Finding the strain along [111] under uniaxial stress that gives MnN2O6 (Pa-3) a chosen volume per atom

The question is at which strain along [111] under uniaxial stress the volume per atom of MnN2O6 (Pa-3) reaches 12.45 Å³, within 0.01 Å³. Calculations with PBEsol in VASP answer it. The calculations cover only the settings -2, -1, 0, +1 and +2 %.

At +2 %, the first run gives 12.50 Å³. So far the value is too high. It is known that stretching a crystal usually gives it more volume. The search therefore moves to +1 %, which gives 12.45 Å³. This is within the tolerance. The search ends here.